### Finding the strain along [0001] under uniaxial stress that gives Lu (hcp) a chosen volume per atom

For Lu (hcp), the volume per atom depends on the strain along [0001] under uniaxial stress. The search seeks a volume per atom of 28.82 Å³, within 0.02 Å³. The calculations use CP2K with PBE. Runs can be made at -2.25, -1.5, -0.75 and 0 % only.

The first run, at −1.5 %, gives 28.69 Å³. The last result was too low. In general, stretching a crystal usually gives it more volume. This led to 0 % as the next setting, with a result of 28.97 Å³. By a linear estimate, the target lies at about −0.80 %. The run is made at −0.75 %, the nearest possible setting. It yields 28.83 Å³. This is close enough to the target. The search took three runs in all.

The following table summarizes the runs. Their order is the order in which they were made.

| strain (%) | volume per atom (Å³) |
|---|---|
| −1.5 | 28.69 |
| 0 | 28.97 |
| −0.75 | 28.83 |